The goal is a refractive index of 2.242, with a tolerance of 0.010. We go through 10 crystals that contain indium one at a time and calculate the refractive index with r2SCAN+D3(BJ) in the unnamed plane-wave code.

Earlier calculations give the band gap of each candidate, as listed below.

```
candidate   structure  band gap (eV)
ScInN2         Pmn2_1           1.91
Al3Ga2InN6       P31m           2.68
TaNbIn2O8          P2           3.96
Al2GaInN4       P-42m           2.42
InAlN2           P3m1           1.40
YScInN3          P3m1           1.54
AlGaInN3           Cc           2.17
Sc3GaIn2N6         R3           2.01
Al2InN3        Cmc2_1           2.80
InAlN2          P-4m2           1.58
```

The choice follows a trend in earlier results for crystals that contain indium: where the band gap is larger, the refractive index is mostly lower.

First, we calculate ScInN2 and obtain 2.516. Too high, so we turn to Al2InN3, whose band gap of 2.80 eV is larger. It gives 2.243. The search therefore ends with this crystal as the one sought.